We look for the pressure that brings the density of Mn2Ga5 (P4/mbm) to 7.5 g/cm³ (tolerance 0.1 g/cm³), calculating with PET-OMat-S in UPET. The calculations can be run at 0, 3, 6 and 12 GPa and at no other settings.

The search begins at 0 GPa, with a result of 7.3 g/cm³.
Pressure raises the density. With the value so far too low, the search continues at 6 GPa, which yields 7.7 g/cm³.
A straight line through the two latest runs hits the target near 3.0 GPa, so the next run is at 3 GPa. It gives 7.5 g/cm³.
This meets the target of 7.5 g/cm³ within tolerance, and the search ends after three runs in total.